Sought: the biaxial strain in the (0001) plane at which the in-plane stress of BaSrTi2O6 (R3m) reaches −7.614 GPa, within 0.700 GPa. This is answered by calculations with PBEsol in Quantum ESPRESSO. Runs can be performed at the following settings only: -2, -1, +1 and +2 %.

A first run at +2 % gives 6.282 GPa. So far the result is too high. It is known that more stretching needs more tensile stress. The next setting was therefore −1 %, which gave −3.743 GPa. A linear estimate from the last two runs puts the target near −2.2 %. The closest setting available is −2 %, which gives −7.769 GPa. The target of −7.614 GPa is met within the tolerance. The search is complete after three runs.